The search covers 16 crystals of two elements. Its aim is a minimum direct gap of 3.650 eV, within 0.200 eV. Each step is one calculation with PBE0@PBE in GPAW. The crystal structures had been relaxed beforehand with PBE+D3(BJ). The candidates and their known mean atomic masses are listed below.

```
candidate,structure,mean atomic mass (u)
CdCl2,R-3m,61.10
PtO2,CdI2 type,75.69
HfS2,P6_3mc,80.87
HfS3,P2_1/m,68.67
Nb2O5,P2_1/m,37.97
AsF5,I4/m,28.32
BeCl2,Ibam,26.64
HfCl4,P2/c,64.06
InSe,C2/m,96.90
BeI2,Ibam,87.60
GeF2,Pnma,36.88
PdBr2,C2/c,88.74
SnS2,P6_3mc,60.94
MoSe2,R3m,84.63
AlCl3,C2/m,33.33
ZrI4,C2/c,119.76
```

Earlier results for crystals of two elements show a trend. Those with a higher mean atomic mass mostly have a smaller minimum direct gap. This guides the choice of candidate.

For InSe, the first candidate, the minimum direct gap is 2.259 eV. A result that is too low calls for a lower mean atomic mass. The candidate PtO2 has 75.69 u. It yields 4.150 eV. The linear estimate from the last two results is a mean atomic mass of roughly 81.30 u. HfS2, with 80.87 u, is the closest of those left, and its result is 3.576 eV. This crystal is the one that was looked for.